The aim is to find the strain along [0001] under uniaxial stress at which CdPbSeS (R3m) has a uniaxial stress of 1.2 GPa, to within 0.1 GPa. Each trial setting is calculated with PBEsol using ABINIT. Runs are available at -2, -1, +1 and +2 % and at no other settings.

A first calculation at -1 % returns -0.6 GPa. The value obtained so far is too low. Since more stretching needs more tensile stress, the next run uses +1 %, which gives 0.6 GPa. A straight line through the last two runs reaches the target at about +2.0 %. The nearest available setting is +2 %, which gives 1.2 GPa. That is within the tolerance, and the search stops here, after three runs in total.